Question: which of 13 crystals of two elements has a Debye temperature of 1524 K, within 20 K? The Debye temperature is calculated for one candidate at a time, with r2SCAN in the unnamed plane-wave code.

Listed below is the mean atomic mass of every candidate, known in advance.

| candidate | structure | mean atomic mass (u) |
|---|---|---|
| LaSe | rock salt | 108.9 |
| SiC4 | R-3m | 15.2 |
| GaIr | Pnma | 131.0 |
| SiGe4 | R-3m | 63.7 |
| TiGa | P4/mmm | 58.8 |
| SiGe3 | P-4m2 | 61.5 |
| MoP2 | Cmc2_1 | 52.6 |
| NbRe2 | CdI2 type | 155.1 |
| Ga2Au | CdI2 type | 112.1 |
| LaP | rock salt | 84.9 |
| Nb3Te4 | P6_3/m | 112.7 |
| Lu5Sn3 | P6_3/mcm | 153.9 |
| Au4W | I4/m | 194.3 |

Among crystals of two elements, a higher mean atomic mass mostly goes with a lower Debye temperature, according to earlier results. The choice follows this.

1. For MoP2, taken first, the Debye temperature is 641 K.
2. To bring the value up, SiC4 is chosen (mean atomic mass 15.2 u, lower). Result: 1534 K.

Close enough to 1524 K, so this crystal is the answer. Stopped after two runs.